# The minimum direct gap of GaIn3Se2S2 (R3m) as a function of the biaxial strain in the (0001) plane

Calculations with SIESTA 5.4.2, using LDA, are employed to determine the biaxial strain in the (0001) plane at which the minimum direct gap of GaIn3Se2S2 (R3m) equals 0.62 eV to within 0.01 eV. The crystal structures had previously been relaxed with PBE+D3(BJ). Calculations are, however, available only at -1.5, -1, -0.5 and 0 %, so the answer must be drawn from these settings alone.

At 0 %, the calculation yields 0.43 eV. At the extreme setting tried first, the value came out too low. This leaves only the settings on one side of it, and of these -0.5 % is the next to be tried, yielding 0.53 eV. On a linear estimate, the target should be met at approximately -0.95 %. The closest setting on offer is -1 %, and there the result is 0.62 eV. As this is within the tolerance of the target, the search is complete, having required three runs in all.